# Finding the pressure that gives HfAl3 (I4/mmm) a target volume per atom

The target here is a volume per atom of 15.653 Å³ for HfAl3 (I4/mmm), accepted within 0.060 Å³. Runs at different values of the pressure are calculated with r2SCAN in VASP 6.6.1 until one meets it. No run can be made at settings other than 0, 2.5, 5 and 10 GPa.

The starting point is 5 GPa, and the result there is 16.166 Å³. A result that is too high can be corrected with a known relation, namely that pressure lowers the volume per atom. Following it, the search continues at 10 GPa, which gives 15.614 Å³. This result is within the tolerance, so the search ends here.